**Finding a target ionisation energy among films with (0001) faces**

Which of 15 films with (0001) faces has an ionisation energy of 7.75 eV, within 0.20 eV? The ionisation energy is calculated with HSE06 in VASP, one candidate at a time. Before these calculations, the structures had been relaxed with another method, PBEsol.

Values of the band gap for all candidates, known from earlier calculations, are given here.

<table>
<tr><th>candidate</th><th>crystal structure</th><th>film</th><th>band gap (eV)</th></tr>
<tr><td>Si3N4(0001)</td><td>P6_3/m</td><td>5.8 Å</td><td>3.6</td></tr>
<tr><td>Nd2O3(0001)</td><td>P-3m1</td><td>6.0 Å</td><td>4.0</td></tr>
<tr><td>Ba9Al2GaN9(0001)</td><td>–</td><td>8 Å, Al at the surface</td><td>1.4</td></tr>
<tr><td>In2O3(0001)</td><td>R-3c</td><td>7.2 Å</td><td>3.1</td></tr>
<tr><td>Sn3N4(0001)</td><td>P6_3/m</td><td>5.2 Å</td><td>0.9</td></tr>
<tr><td>Ge4F(0001)</td><td>–</td><td>13 Å, H-capped, F at the surface</td><td>0.8</td></tr>
<tr><td>Al3InO6(0001)</td><td>–</td><td>9 Å, In at the surface</td><td>3.5</td></tr>
<tr><td>Ba9GaIn2N9(0001)</td><td>–</td><td>8 Å, In at the surface</td><td>1.4</td></tr>
<tr><td>Al2O3(0001)</td><td>R-3c</td><td>10.8 Å</td><td>6.4</td></tr>
<tr><td>Al3GaO6(0001)</td><td>–</td><td>9 Å, Ga at the surface</td><td>5.6</td></tr>
<tr><td>Ge15P2N18(0001)</td><td>–</td><td>8 Å, P at the surface</td><td>2.1</td></tr>
<tr><td>Ge(0001)</td><td>P6_3/mmc</td><td>6.6 Å, H-capped</td><td>1.5</td></tr>
<tr><td>ScAl3O6(0001)</td><td>–</td><td>9 Å, Sc at the surface</td><td>2.7</td></tr>
<tr><td>GeO2(0001)</td><td>P3_221</td><td>9.5 Å</td><td>5.2</td></tr>
<tr><td>Gd2O3(0001)</td><td>P-3m1</td><td>17.5 Å</td><td>5.3</td></tr>
</table>

Earlier data on films with (0001) faces show a tendency that helps here. Those with a larger band gap mostly also have a higher ionisation energy, and the next candidate is chosen accordingly. For Ge15P2N18(0001), the first candidate, the calculated ionisation energy is 6.54 eV. Because this is too low, we try Al3InO6(0001), which has a larger band gap (3.5 eV), and obtain 5.53 eV. This is a step in the wrong direction. For Al3InO6(0001) the band gap did not predict the result well, which shows that other factors matter too. The search goes on. Since the result lies below the target, we turn to a crystal with a larger band gap. This is Al3GaO6(0001), at 5.6 eV, and it gives 7.54 eV. The result falls short, and the next choice is Al2O3(0001), whose band gap of 6.4 eV is larger. It yields 7.86 eV. The search ends with this crystal, after four runs.